We want the biaxial strain in the (001) plane at which PdPtSi2 (Pmn2_1) has a density of 9.911 g/cm³, with a tolerance of 0.010 g/cm³. Each run is a PET-OMAD-S calculation in UPET 0.3.1. Only the following settings can be used in a run: 0, +1, +2 and +3 %.

We start at 0 %. The result is 10.099 g/cm³.

The next run uses +1 % and gives 10.004 g/cm³. This choice follows from two facts: the value so far is too high, and stretching a crystal usually lowers its density.

A straight line through the last two runs reaches the target at about +2.0 %. The nearest available setting is +2 %, and it gives 9.906 g/cm³.

The result meets the target of 9.911 g/cm³ within the tolerance. The search stops here.